Which of 9 crystals of space group C2/c that contain germanium has a band gap of 0.61 eV, within 0.06 eV? To find out, I calculated the band gap of the candidates one at a time with PBE in GPAW 26.7.0.

The following table gives the formation energy of the candidates, taken from earlier calculations.

| candidate | formation energy (eV/atom) |
|---|---|
| Cu2GeO2 | -0.67 |
| SiGe2SnO8 | -1.78 |
| Li5GeP3 | -0.54 |
| GeSnO3 | -1.41 |
| Si5Ge3 | 0.02 |
| NaLiGe2 | 0.04 |
| MgZnGe2O6 | -1.81 |
| Si2Ge | 0.03 |
| TiSiGe | -0.47 |

Earlier results for crystals of space group C2/c that contain germanium show that those with a higher formation energy mostly have a smaller band gap. I used this to guide the choice of candidates. The first calculation, for Si2Ge, gave 0.41 eV. This value is too low. A lower formation energy was called for, so I chose Si5Ge3, at 0.02 eV/atom, which gave 0.59 eV. This is the crystal sought. The search took two runs in total.